### Determination of the thickness of a hydrogen-capped film with (001) faces required for a given band gap of Ge (diamond)

The question is at which thickness of a hydrogen-capped film with (001) faces the band gap of Ge (diamond) reaches 1.58 eV, within 0.03 eV. It is answered by calculations with MS2 in GPAW. The crystal structures had previously been relaxed with PBEsol. At settings other than 5.7, 7.1, 8.5 and 9.9 Å, no runs could be done.

At 9.9 Å, the first calculation yields 1.52 eV. Since the search began at an end of the range and the result there is too low, only one side of the range is left to examine. The calculation at 8.5 Å gives 1.59 eV. The result therefore agrees with the target of 1.58 eV within the tolerance, and no further run is needed.